Question: which thickness of a film with (110) faces brings the electron affinity of LiH (rock salt) to 1.31 eV, within 0.01 eV? Method: PBE+D3 in Quantum ESPRESSO 7.5. All calculations start from structures that had been relaxed with PBEsol. Calculations can be run at 5.6, 9.9, 14.1 and 18.3 Å and at no other settings.

The search starts at 9.9 Å. The result there is 1.29 eV. Too low. A single run cannot show the direction, so 5.6 Å is tried next. It gives 1.14 eV. Wrong direction. The search switches to 18.3 Å. There the value is 1.38 eV. The target lies between the results at 9.9 Å and 18.3 Å. The next run is at 14.1 Å, between the two. It gives 1.31 eV. The result meets the target within the tolerance. No further runs are needed.